Selecting one of the films with (100) faces by its ionisation energy

In this section, 12 films with (100) faces were searched for one with an ionisation energy of 5.26 eV to within 0.10 eV. The runs were made one after another with RPBE in GPAW 26.7.0. All structures used here had first been relaxed with PBEsol.

The band gap of each candidate was known from earlier calculations and is listed in the following table.

```
candidate       crystal structure                     film  band gap (eV)
Cd4HgTe5(100)                 I-4                   20.5 Å           0.73
SnSiO4(100)                   I-4                   10.5 Å           2.71
NaAlSi(100)                P4/nmm                    4.1 Å           0.42
GaIn2P3(100)                I-4m2                    4.0 Å           1.60
Zr3Se2O4(100)                   –   8 Å, Se at the surface           1.94
ZnCl2(100)                 Pna2_1                   12.8 Å           3.31
ZrO2(100)                P4_2/nmc                    9.0 Å           2.92
AlFeF5(100)                  Immm                    3.6 Å           0.71
Si2Sn(100)               I4_1/amd          6.1 Å, H-capped           0.98
Al2O3(100)                      –  12 Å, Al at the surface           4.52
CuAgAs2S2(100)             Pmn2_1                    5.7 Å           1.09
GeSnO4(100)                  Cmmm                    6.5 Å           1.19
```

Among films with (100) faces, a larger band gap had mostly gone with a higher ionisation energy in earlier results. The choice of candidates followed this trend.

The first candidate was ZnCl2(100), whose ionisation energy came out at 6.83 eV. The value lay above the target. The next candidate therefore had a smaller band gap: GaIn2P3(100), with 1.60 eV, which gave 5.26 eV. This result met the target of 5.26 eV within the tolerance, so the crystal sought had been identified after two runs.